We look for a crystal among 11 crystals that contain sulfur with a maximum zone-centre phonon frequency without LO shift of 221 cm⁻¹. A deviation of up to 5 cm⁻¹ is accepted. Each candidate is calculated separately with SevenNet 0.13.0 at the SevenNet-0+D3(BJ) level.

The table below shows the mean nearest-neighbour distance for each candidate. These values come from earlier calculations.

```json
[
  {"candidate": "Ga4Se3S", "structure": "P3m1", "mean nearest-neighbour distance (Å)": 2.4337},
  {"candidate": "WMo3Se2S6", "structure": "Imm2", "mean nearest-neighbour distance (Å)": 2.4257},
  {"candidate": "In4Se3S3", "structure": "P2/m", "mean nearest-neighbour distance (Å)": 2.6139},
  {"candidate": "GaInS2", "structure": "P-6m2", "mean nearest-neighbour distance (Å)": 2.4436},
  {"candidate": "GaInS2", "structure": "P6_3mc", "mean nearest-neighbour distance (Å)": 2.4397},
  {"candidate": "Ga4TeSe2S", "structure": "P3m1", "mean nearest-neighbour distance (Å)": 2.4549},
  {"candidate": "RbKS", "structure": "P4/nmm", "mean nearest-neighbour distance (Å)": 3.1664},
  {"candidate": "Hf3Se2S4", "structure": "P-3m1", "mean nearest-neighbour distance (Å)": 2.5651},
  {"candidate": "Sb4Te2Se3S", "structure": "Cm", "mean nearest-neighbour distance (Å)": 2.8648},
  {"candidate": "Mg5SeS4", "structure": "Imm2", "mean nearest-neighbour distance (Å)": 2.4473},
  {"candidate": "Sb2SeSI2", "structure": "Pmn2_1", "mean nearest-neighbour distance (Å)": 2.7697}
]
```

We pick candidates using earlier results for crystals that contain sulfur. In that group, a larger mean nearest-neighbour distance mostly means a lower maximum zone-centre phonon frequency without LO shift.

1. Candidate 1 is GaInS2 (P-6m2). It gives 320 cm⁻¹.
2. The result is above the target. The next candidate should have a larger mean nearest-neighbour distance. We take Sb2SeSI2, whose mean nearest-neighbour distance is 2.7697 Å, and get 266 cm⁻¹.
3. Too high. We move to a larger mean nearest-neighbour distance and try Sb4Te2Se3S (2.8648 Å). The result is 218 cm⁻¹.

This crystal matches the target within the tolerance. The search is done.